Tuning the band gap of CdSe (wurtzite) by strain along [0001] under uniaxial stress

At which strain along [0001] under uniaxial stress does the band gap of CdSe (wurtzite) come to 0.506 eV, within 0.005 eV? We answer this with calculations using PBEsol in GPAW. Runs are possible only at 0, +1, +2 and +3 %, and the search therefore stays within this set.

At 0 %, the first calculation yields 0.541 eV. The first run uses the outermost setting and returns a value that is too high, so every remaining candidate lies on one side of it. The next run uses +2 % and gives 0.472 eV. From a linear estimate through the last two points, the target lies at about +1.0 %. At the nearest setting, +1 %, we find 0.508 eV. This lies within the tolerance, and the search ends after three runs.